The aim is to find the biaxial strain in the (10-10) plane for which Si7Sn5 (P3m1) has a volume per atom of 26.143 Å³, with a tolerance of 0.060 Å³. Each run is a calculation with PBE in VASP. Results can be looked up for the settings -1.6, -0.8, 0, +0.8 and +1.6 %, but not for any intermediate setting.

The search begins with a run at 0 %. The result is 26.516 Å³.

Given that the value is too high and that stretching a crystal usually gives it more volume, the appropriate next setting is -0.8 %. It yields 26.279 Å³.

A straight line through the two latest points meets the target at roughly -1.26 %, so the next run is at the nearest available setting, -1.6 %. It yields 25.974 Å³.

The closest result is 26.279 Å³, obtained with -0.8 %. That setting and its neighbour form the pair -1.6 % and -0.8 %, whose results bracket 26.143 Å³ without either falling within the tolerance. A straight line between them meets the target at approximately -1.16 %.